At which number of layers does the ionisation energy of MoSe2 (P6_3/mmc) equal 5.00 eV, within 0.02 eV? The question is answered by LDA calculations in CP2K. The setting can take only the values 1, 2, 3 and 5 layers, and no others are available for calculation.

A first calculation at 1 layer gives a value of 5.40 eV. At the limit of the range the value obtained was higher than required. The search therefore moves inward to 3 layers, for which the calculation gives 5.05 eV. The next run continues in the same direction, to 5 layers, as the last step did not go far enough. It gives 4.99 eV. This result lies within the tolerance, and the search ended.